Which of 14 films with (100) faces that contain oxygen has an electron affinity of 2.603 eV, within 0.090 eV? To answer this, I calculated the electron affinity of one candidate after another with HSE06 in the unnamed plane-wave code. I took the geometries from a prior relaxation with PBE.

Earlier calculations provide the band gap for each candidate, as listed in the following table.

| candidate | crystal structure | film | band gap (eV) |
|---|---|---|---|
| MgZn3Cd2O6(100) | C2 | 15.2 Å | 2.22 |
| Mg2SnO4(100) | Pbam | 10.4 Å | 3.29 |
| SrCaTi2O6(100) | I-42m | 10.9 Å | 4.10 |
| NbAlO4(100) | C2/m | 5.8 Å | 5.18 |
| Sr2NiWO6(100) | I4/m | 11.2 Å | 2.88 |
| SrZrTiPbO6(100) | I-4 | 11.4 Å | 3.87 |
| Sr2HfSnO6(100) | I4/m | 8.7 Å | 3.95 |
| Sr2ZrTiO6(100) | I4/m | 11.4 Å | 4.49 |
| ZrO2(100) | Pca2_1 | 13.3 Å | 5.13 |
| GdScO3(100) | Pnma | 11.5 Å | 4.61 |
| Al2O3(100) | Pbcn | 3.5 Å | 4.62 |
| PbSbClO2(100) | Cmcm | 8.5 Å | 2.13 |
| SrTiO3(100) | I4/mcm | 5.6 Å | 4.66 |
| SnO2(100) | P4_2/nmc | 10.8 Å | 1.63 |

For films with (100) faces that contain oxygen, earlier calculations show that the electron affinity mostly falls as the band gap rises: a larger band gap usually comes with a smaller electron affinity. This guided my choice.

The electron affinity of SrZrTiPbO6(100), the first candidate, is 2.741 eV. Since the result exceeds the target, the next candidate has a larger band gap. I took Sr2HfSnO6(100) (3.95 eV) and obtained 3.007 eV. The result of Sr2HfSnO6(100) departs from the expected trend and moves away from the target, so more than the band gap is involved. The search went on. Since the result exceeds the target, the next candidate has a larger band gap. I took Sr2ZrTiO6(100) (4.49 eV) and obtained 2.522 eV. With this result, the crystal meets the target value 2.603 eV, and no further candidates were needed.